Our task is to find, among 14 crystals of the Cu3Au type that contain gold, a crystal with a lattice parameter a of 3.78 Å, within 0.02 Å. Each candidate gets its own MACE-MPA-0 calculation in MACE 0.3.16. We already know the mean atomic mass of every candidate, so we list it here:

```
candidate  mean atomic mass (u)
Au3Pd                     174.3
Zn3Au                      98.3
AuRh3                     126.4
AuPt3                     195.6
Ti3Au                      85.1
AgAu3                     174.7
InAu3                     176.4
Ag3Au                     130.1
Co3Au                      93.4
CdAu3                     175.8
CoAu3                     162.5
CuAu3                     163.6
AuPd3                     129.1
Cu3Au                      96.9
```

If we look at earlier results for crystals of the Cu3Au type that contain gold, a higher mean atomic mass mostly comes with a larger lattice parameter a. We choose the next candidate with that in mind.

Our first calculation, for Au3Pd, gives a lattice parameter a of 4.11 Å.

That is too high, so we pick a crystal with a lower mean atomic mass: Co3Au, at 93.4 u, which gives 3.70 Å.

Fitting a straight line to the last two results, we land at a mean atomic mass of roughly 109.2 u. Among those left, Zn3Au is closest with 98.3 u, and it gives 3.95 Å.

That lands too high. We choose Cu3Au, which has a lower mean atomic mass of 96.9 u, and get 3.79 Å.

That is the one we want, so we stop the search after four runs.